The aim was to find the strain along [1-100] under uniaxial stress for which the effective hole mass of Cs3Bi2Br9 (P-3m1) equals 1.070 mₑ to within 0.009 mₑ. To this end, PBEsol calculations were run with VASP 6.6.1. For this search, computations are limited to the settings 0, +1.5, +3 and +4.5 %.

The search was started at 0 %. The result was 1.236 mₑ.
A value above the target was obtained in the first run, which used a setting at one end of the range. The search is therefore continued on the one remaining side, with +3 %. The result is 1.102 mₑ.
The target was approached but not reached. The setting was therefore advanced to +4.5 %, which gave 1.065 mₑ.
The target of 1.070 mₑ is thus met within the tolerance, and the search is ended after three runs.
By interpolation between the runs, exactly 1.070 mₑ would be reached at about +4.30 %.

The following table lists every run in the sequence in which it was carried out.

| strain (%) | hole mass (mₑ) |
|---|---|
| 0 | 1.236 |
| 3 | 1.102 |
| 4.5 | 1.065 |